Screening crystals of space group F-43m for a target mean nearest-neighbour distance

This search covers 13 crystals of space group F-43m. The target mean nearest-neighbour distance is 1.83 Å, with a tolerance of 0.05 Å. One candidate at a time is calculated with PBEsol, using VASP 6.6.1.

The mean atomic mass of all candidates is already available. It is listed below.

| candidate | mean atomic mass (u) |
|---|---|
| MgAl4PbO8 | 33 |
| LiMgAgSn | 64 |
| TiAlPt4 | 143 |
| Li6PClO5 | 14 |
| Al4FeHgO8 | 35 |
| Mg4SiGeO8 | 23 |
| TiCoNiRu | 67 |
| Li2HgBi | 106 |
| Mg2CdSn | 70 |
| ZnCd2Ge | 91 |
| Na2GaIn | 58 |
| Mn5ZnO8 | 33 |
| MgTi4CdO8 | 33 |

For crystals of space group F-43m, earlier results link mean atomic mass and mean nearest-neighbour distance. When the mean atomic mass is higher, the mean nearest-neighbour distance is mostly larger as well. This guides the search. The search begins with Mg2CdSn, which gives 3.10 Å. The value lies above the target. So the next candidate should have a lower mean atomic mass. We take Li6PClO5, whose mean atomic mass is 14 u. The result is 1.85 Å. This is within the tolerance of the target. This crystal is the one we were looking for.